# Searching crystals of space group P4/mmm that contain molybdenum for a given volume per atom

Which of these 11 crystals of space group P4/mmm that contain molybdenum reaches a volume per atom of 16.7 Å³, within 0.3 Å³? Candidates are calculated singly with PET-MAD-S 1.6 in UPET. For each candidate, the mean atomic mass is given:

| candidate | mean atomic mass (u) |
|---|---|
| TiMo3 | 83.9 |
| Al5CuMo2 | 48.8 |
| W3MoS12 | 64.5 |
| Al2Mo | 50.0 |
| MoTeO6 | 39.9 |
| Ta3WMo2 | 153.1 |
| TaMo5 | 110.1 |
| Li2TiMoO6 | 25.4 |
| W2MoO9 | 50.6 |
| TiTaMo6 | 100.6 |
| CrMoO6 | 30.5 |

Use the trend found earlier for crystals of space group P4/mmm that contain molybdenum: a higher mean atomic mass mostly means a larger volume per atom.

We start with Li2TiMoO6: 11.2 Å³.

Too low, so the next pick has a higher mean atomic mass: TiMo3, 83.9 u, giving 15.8 Å³.

By a straight line through the last two points, the target needs a mean atomic mass near 95.3 u. TiTaMo6, with 100.6 u, is closest among the rest and yields 16.0 Å³.

The result is below the target, so we move to a higher mean atomic mass and take TaMo5, at 110.1 u. Result: 16.1 Å³.

Since the value is too low, Ta3WMo2 follows, its mean atomic mass being higher at 153.1 u. It yields 16.8 Å³.

This is the crystal sought, found after five runs.